Sb4Te3S3 (C2/m): finding the strain along [001] under uniaxial stress that gives a target volume per atom

This study searches for the strain along [001] under uniaxial stress that brings the volume per atom of Sb4Te3S3 (C2/m) to 28.492 Å³, to within 0.030 Å³, using SevenNet-0+D3(BJ) calculations in SevenNet. Only the settings -2.4, -1.2, 0, +1.2 and +2.4 % were available for the runs.

A first calculation at +1.2 % returns 28.366 Å³. At this point the result is too low. It is known that stretching a crystal usually gives it more volume. This points the search toward +2.4 %, where the value is 28.492 Å³. This is within the tolerance of the target, so the search ends here.